Task: set the strain along [11-20] under uniaxial stress so that the volume per atom of GaInSeS (R3m) is 24.850 Å³, within 0.040 Å³. Method: PBE+D3(BJ). Program: VASP. The choice of setting is limited to -3, -1.5, 0, +1.5 and +3 %.

Start at 0 %. The run gives 25.264 Å³. Result so far: too high. From physics, stretching a crystal usually gives it more volume. The search therefore continues with -1.5 %, which gives 25.065 Å³. A linear estimate from the last two runs gives about -3.1 %. The run is made at -3 %, the nearest setting. Result: 24.861 Å³. This matches 24.850 Å³ within the tolerance. The search stops after three runs.